The aim is to find which of 8 crystals of the Cu3Au type has a Drude plasma energy of 6.28 eV, within 0.10 eV. The Drude plasma energy is calculated with PBEsol in the unnamed code, one candidate at a time. From earlier calculations, the Fermi velocity is known for every candidate. The values are shown below.

```
candidate,mean Fermi velocity (×10⁵ m/s)
TiAl3,5.24
Ir3Si,3.00
HfAl3,8.19
CuW3,6.31
Zr3Al,3.41
LiAl3,11.50
ZrAl3,7.17
ScPt3,3.92
```

In earlier results for crystals of the Cu3Au type, those with a higher Fermi velocity mostly had a higher Drude plasma energy. The search relies on this trend when choosing candidates.

For the first candidate, ZrAl3, the calculated Drude plasma energy is 6.73 eV. Since the result is above the target, a crystal with a lower Fermi velocity is chosen next. This is CuW3, whose Fermi velocity is 6.31 ×10⁵ m/s, and its result is 6.57 eV. Drawing a straight line through the two most recent results points to a Fermi velocity near 4.75 ×10⁵ m/s. Among the crystals left, TiAl3, at 5.24 ×10⁵ m/s, is nearest, and its result is 6.00 eV. The interval from 5.24 ×10⁵ m/s to 6.31 ×10⁵ m/s is where, according to the results and the guiding rule, the Fermi velocity of the wanted crystal should lie. None of the candidates not yet computed falls inside it, and the search therefore ended without a result. Its closest approach was TiAl3, at 6.00 eV.